Which of 15 crystals of space group I4/mmm has a mean nearest-neighbour distance of 2.53 Å, within 0.03 Å? The mean nearest-neighbour distance is calculated with r2SCAN in the unnamed code, one candidate at a time. The known mean atomic masses of the candidates are listed below.

| candidate | mean atomic mass (u) |
|---|---|
| FeNi4Pt3 | 109.5 |
| InNi3 | 72.7 |
| Sc2PC2 | 29.0 |
| Cs2PdI2Br4 | 105.1 |
| Nb8Cr | 88.4 |
| NbSi2 | 49.7 |
| Ta2NbW5 | 171.8 |
| BaMg2Ge2 | 66.2 |
| SrNi2Ge2 | 70.1 |
| Sr2CrO4 | 41.6 |
| WSi2 | 80.0 |
| CuAg3 | 96.8 |
| CuAg2 | 93.1 |
| InNi2Cu | 73.9 |
| HfH2 | 60.2 |

Among crystals of space group I4/mmm, a higher mean atomic mass mostly goes with a larger mean nearest-neighbour distance, according to earlier results. The choice of candidate follows this. The search starts with Cs2PdI2Br4, which gives 2.85 Å. That lies above the target. Choosing a lower mean atomic mass leads to SrNi2Ge2, at 70.1 u, which gives 2.54 Å. This crystal meets the target within the tolerance, which ends the search.